# Screening crystals of three elements by elastic constant C11

Which of these 9 crystals of three elements reaches an elastic constant C11 of 298.2 GPa, within 3.0 GPa? We find out by running LDA in SIESTA on one candidate after another. From earlier calculations we already know the volume per atom of each candidate:

```
candidate  structure  volume per atom (Å³)
Ga2TeS          R-3m                 20.79
ReSeS            R3m                 17.73
Mg2SeS          P3m1                 24.10
ZnSnAs2        I-42d                 24.56
Al2AsP           R3m                 21.43
KNbO3            R3m                 12.48
CaP2C           R-3m                 25.35
MgHgS2        P6_3mc                 23.77
GaInSe2          R3m                 25.98
```

For crystals of three elements, earlier results suggest a simple rule: a larger volume per atom mostly means a lower elastic constant C11. We follow it here.

Starting with Mg2SeS, we get 78.9 GPa.

Too low, so we move to a smaller volume per atom and try KNbO3 (12.48 Å³), which gives 297.2 GPa.

This crystal meets the target, and we stop after two runs.